The work function of NiCuTe2 (P-3m1) is to be brought to 4.81 eV, within 0.01 eV, by choosing the thickness of a film with (10-10) faces. Calculations use PBE in GPAW 26.7.0. Only the settings 3.6, 7.2, 10.8 and 14.3 Å are available for calculation.

The first run, at 3.6 Å, gives 4.52 eV. A value that is too low at the end of the range leaves only one direction open. This was the case for the first run. The next run used 10.8 Å. The calculation gave 4.78 eV. The last step moved toward the target without reaching it. Going further, the run at 14.3 Å gives 4.81 eV. This is within the tolerance. The search is complete.